## On the pressure required for a given change in volume per atom of Mg2Sn (antifluorite)

For Mg2Sn (antifluorite), the pressure is sought at which the change in volume per atom comes to -13.0 %, within 0.4 %. Each run is a calculation with PBEsol in Quantum ESPRESSO 7.5. The set of settings at which calculations were possible is limited to 2, 4, 6 and 8 GPa.

Calculated at 6 GPa, the value is -10.4 %.

This value is too high. Since a single run does not indicate in which direction to proceed, a second calculation is made at 4 GPa, which yields -7.5 %.

The last two results, joined by a straight line, indicate a setting of about 7.8 GPa. The next run uses the closest available value, 8 GPa, and gives -12.9 %.

With this result inside the tolerance, the search is complete after three runs.

The runs described above are collected in the following table, in the order in which they were carried out.

| pressure (GPa) | change in volume (%) |
|---|---|
| 6 | -10.4 |
| 4 | -7.5 |
| 8 | -12.9 |